Pressure needed for a chosen effective electron mass in BaSrTi2O6 (Amm2)

For BaSrTi2O6 (Amm2), I need the pressure that brings the effective electron mass to 0.681 mₑ, within 0.005 mₑ. The runs use r2SCAN in VASP 6.6.1. The geometries come from an earlier PBEsol relaxation. Runs are possible at 0, 2, 4, 6 and 8 GPa only.

The first run, at 8 GPa, gives 0.587 mₑ. I started at one end of the available settings and the value was too low. Every remaining setting lies on one side. With 6 GPa the value is 0.594 mₑ. Closer, not there yet. I continue to 4 GPa and get 0.647 mₑ. Drawing a straight line through the last two results, I expect the target at about 2.7 GPa. At 2 GPa, the nearest setting, the result is 0.655 mₑ. Right way, too small a step. I try 0 GPa, which gives 0.678 mₑ. This is close enough to 0.681 mₑ. The search ends after five runs.